This section follows a search for the biaxial strain in the (0001) plane at which the strain normal to the plane of TiMoS4 (P-6m2) equals 0.6 % within 0.1 %, using r2SCAN+D3(BJ) in VASP. Runs exist for -3, -1.5, +1.5 and +3 % and for no other settings, so the question has to be answered on this grid.

We start at +3 % and obtain −1.1 %. As a crystal that is stretched in a plane usually gets thinner across it, and the present value is too low, the search moves towards −1.5 %. With this setting we obtain 0.6 %. This meets the target. The setting sought is −1.5 %, with 0.6 %, found after two runs.